Sought: the biaxial strain in the (0001) plane that brings the mean nearest-neighbour distance of BaAlGe (P-6m2) to 2.921 Å, within 0.002 Å. Each run uses PBE in VASP. The choice is limited to 0, +0.75, +1.5 and +2.25 %, since calculations are possible at these settings and at no others.

The first run, at 0 %, gives 2.893 Å. It is known that stretching a crystal usually moves its atoms apart. Because the current value is too low, the next run used +1.5 % and obtained 2.922 Å. Since the result is within the tolerance, the search ends. Exactly 2.921 Å would fall near +1.448 %, interpolated from the runs.